**Finding the pressure that gives ZnCl2 (R-3m) the right mean nearest-neighbour distance**

At what pressure does ZnCl2 (R-3m) arrive at a mean nearest-neighbour distance of 2.4532 Å, give or take 0.0008 Å? The search below answers this with PBE+D3(BJ) calculations in VASP. Runs are available at 0, 0.5, 1 and 1.5 GPa and at no other settings.

Starting at 0 GPa, the calculation returns 2.4689 Å.
It is known that pressure usually brings the atoms closer together. Since the value found so far is too high, the search shifts accordingly to 1 GPa, where the result is 2.4585 Å.
A straight line through the last two runs reaches the target at about 1.51 GPa. The nearest available setting is 1.5 GPa, which gives 2.4537 Å.
That falls inside the tolerance, which brings the search to a close.